Calculations with PBEsol in GPAW 26.7.0 are used to identify which of 12 crystals of space group R-3c reaches a degree of spin polarisation near the Fermi level of 61.7 %, within 3.0 %, by taking the candidates one at a time.

Each candidate's mean atomic mass, known beforehand, appears in the table that follows.

```
candidate  mean atomic mass (u)
Fe2O3                      31.9
NiAsO3                     36.3
VBO3                       21.9
LaVO3                      47.6
TiBO3                      21.3
InFeO3                     43.7
CoF3                       29.0
FeCO3                      23.2
NiCl3                      41.3
YNiO3                      39.1
YTiO3                      37.0
LaFeO3                     48.6
```

Among crystals of space group R-3c, a higher mean atomic mass has mostly gone together with a lower degree of spin polarisation near the Fermi level in earlier results, and the search uses this to decide which candidate to try.

1. We start with YNiO3, for which the calculation gives 22.6 %.
2. That result is too low, so a crystal with a lower mean atomic mass comes next: CoF3, whose mean atomic mass is 29.0 u. It gives 63.8 %.

This is within the tolerance around the target of 61.7 %, so the crystal sought has been found.